### Searching crystals that contain barium for a wanted elastic constant C44

The target was an elastic constant C44 of 14.4 GPa, within 2.0 GPa. The candidates were 12 crystals that contain barium. I calculated one at a time, with PET-OMat-S in UPET.

The table lists the mean nearest-neighbour distance of every candidate. These values come from earlier calculations.

| candidate | structure | mean nearest-neighbour distance (Å) |
|---|---|---|
| BaCaSi4 | P-3m1 | 2.6733 |
| BaSrIn4Bi4 | P-3m1 | 3.0623 |
| Ba3Mn4PbO12 | P-3m1 | 2.1236 |
| Ba2FeNiO6 | P4/mmm | 2.1445 |
| BaTiCuH6 | F-43m | 1.9909 |
| BaHfMn2O6 | R3 | 2.0925 |
| BaCaMn2O6 | P4/mmm | 2.1074 |
| BaZn3Ga | I4mm | 2.8034 |
| BaSrAl7Ge | P4mm | 2.8226 |
| Ba2Pd4As3P | P4mm | 2.7099 |
| Ba3BiP | P-6m2 | 3.2270 |
| Ba2Zr2Ge3O12 | R-3 | 1.9952 |

Earlier results for crystals that contain barium show that those with a larger mean nearest-neighbour distance mostly have a lower elastic constant C44. I used that to pick the next candidate.

I started with BaSrAl7Ge, which gave 22.3 GPa.

The result was above the target. So I went to a larger mean nearest-neighbour distance and chose BaSrIn4Bi4 (3.0623 Å). That gave 14.2 GPa.

That matches 14.4 GPa within the tolerance. This is the one. It took two runs.